For NiPdSiGe (Pm), the biaxial strain in the (100) plane was sought at which the in-plane stress equalled 2.1 GPa to within 0.4 GPa. All runs used PBEsol in VASP. Runs were possible only at -2, -1, +1 and +2 %.

Run one was done at -1 % and gave -2.3 GPa.

Because more stretching needs more tensile stress, and because the value so far was too low, the search continued with +2 %. This run gave 4.3 GPa.

By linear estimate from the two latest runs, the target lay near +1.0 %. The next run used +1 % and gave 2.3 GPa.

This was within the tolerance, and the search ended after three runs.